Goal: pick, from 12 crystals that contain tantalum, a crystal with a mean nearest-neighbour distance of 2.4045 Å within 0.0300 Å. The mean nearest-neighbour distance comes from PW91 runs in VASP 6.6.1, one candidate at a time.

The following table gives the mean atomic mass of every candidate.

```
candidate   structure  mean atomic mass (u)
TaGe             Cmmm                126.79
Zr2HfTaN4       P-6m2                 74.74
LaTaO4          P-4m2                 63.98
Zr2TaNbN4       P-6m2                 64.04
TaCo6SiGe         P-6                 70.58
TaC         rock salt                 96.48
TaSi3C4          P3m1                 39.16
HfTaC2         P4/mmm                 95.87
TiTaSi2Ge2       F222                 71.71
TaSbO5             Pm                 54.67
TaAs2            C2/m                110.26
Ta2InC       P6_3/mmc                122.18
```

The choice draws on earlier results for crystals that contain tantalum: where the mean atomic mass is higher, the mean nearest-neighbour distance is mostly larger as well.

The search begins with TaSi3C4. Its mean nearest-neighbour distance comes out at 1.9363 Å.

Below target. Next comes HfTaC2, with a higher mean atomic mass (95.87 u), and the result is 2.2765 Å.

From the last two results, a linear estimate gives a mean atomic mass of about 117.21 u. The closest candidate left is Ta2InC (122.18 u), which gives 2.4045 Å.

That result matches the target within the tolerance, and this crystal is the one the search looks for.